Finding the pressure that gives ScInN2 (P4/mmm) the wanted volume per atom

Our goal here: a volume per atom of 10.95 Å³ for ScInN2 (P4/mmm), within 0.03 Å³, by choosing the right pressure. All runs are done with LDA in GPAW 26.7.0. The settings we are able to run are 0, 3, 6 and 12 GPa, and no others.

We start at 0 GPa and get 11.55 Å³.
It helps to remember that pressure lowers the volume per atom. Our value is too high, so 3 GPa is the next setting on the right side, and it gives 11.39 Å³.
A linear estimate from the last two runs points to about 11.3 GPa. We take 12 GPa, the closest available setting, and get 10.97 Å³.
That falls within the tolerance, so the search is finished.